Which share of Te replaced by Se gives WTe2 (single layer) the wanted lattice parameter a

I want to know at which share of Te replaced by Se the lattice parameter a of WTe2 (single layer) reaches 3.44 Å, within 0.01 Å. I answer this with LDA calculations in Quantum ESPRESSO. The available runs cover 0, 37.5, 50, 87.5 and 100 % and nothing in between.

Starting at 87.5 %, I obtain 3.25 Å. That is too low, and one run does not tell me which way to go, so I try 37.5 % next. It gives 3.35 Å.

The last step went the right way but not far enough, so I go further, to 0 %. It gives 3.44 Å. That is close enough, so no further runs were needed.

Each run discussed in this entry appears in the following table, in the order it was made.

| share replaced (%) | a (Å) |
|---|---|
| 87.5 | 3.25 |
| 37.5 | 3.35 |
| 0 | 3.44 |